For Ga2SeS (single layer), the goal is a band gap of 1.95 eV within 0.05 eV, and the biaxial strain in its plane that gives it is sought through PBEsol calculations in FLEUR MaX-R8.1. The available settings were limited to 0, +1.5, +3 and +4.5 %.

With the setting at +3 %, the first result is 1.62 eV.
A second run at +1.5 % is needed, because the value is too low and one point alone does not show the direction. It gives 1.93 eV.
This is within the tolerance, and the search ends after two runs.